## Matching a target volume per atom within crystals of space group I-4m2

Goal: among 12 crystals of space group I-4m2, find one whose volume per atom is 13.82 Å³, allowing 0.70 Å³ either way. We run LDA in VASP for one candidate at a time.

For each candidate the mean atomic mass is already available:

\begin{tabular}{lr}
\hline
candidate & mean atomic mass (u) \\
\hline
Zn4CdSe5 & 76.9 \\
TiVO4 & 27.1 \\
In3Sb2As & 110.5 \\
ZnCd6S7 & 68.9 \\
GaGeSbS4 & 56.1 \\
ZrHfO4 & 55.6 \\
Hf2SiSnO8 & 52.6 \\
NbAl2Ni & 51.4 \\
Ti4CN & 36.2 \\
Cd4SnSeS4 & 77.6 \\
SnPbTeSe & 133.1 \\
YNbSiGeS8 & 44.9 \\
\hline
\end{tabular}

Among crystals of space group I-4m2, a higher mean atomic mass has mostly gone together with a larger volume per atom in earlier results, which helps guide the choice here.

The first candidate, Ti4CN, gives 12.42 Å³.

Too low, so the next candidate should have a higher mean atomic mass. We take NbAl2Ni (51.4 u) and get 14.15 Å³.

This is close enough to the target of 13.82 Å³, so the search ends with this crystal after two runs.